We want to find the strain along [010] under uniaxial stress at which AlGaIn2S5O (Cm) has a minimum direct gap of 0.545 eV, allowing a tolerance of 0.010 eV. The calculations use optB88-vdW in SIESTA 5.4.2. Before these calculations, all structures were relaxed with r2SCAN. The available settings for this search are -3.6, -2.4, -1.2 and 0 %, so the answer has to be taken from these alone.

At −1.2 %, the starting point, the result is 0.621 eV. The value is above the target. Since one run alone does not indicate the direction, we try −2.4 %, which gives 0.539 eV.

Since this matches the target of 0.545 eV within the tolerance, no further runs are needed. For reference, interpolation between the runs gives about −2.31 % as the setting for exactly 0.545 eV.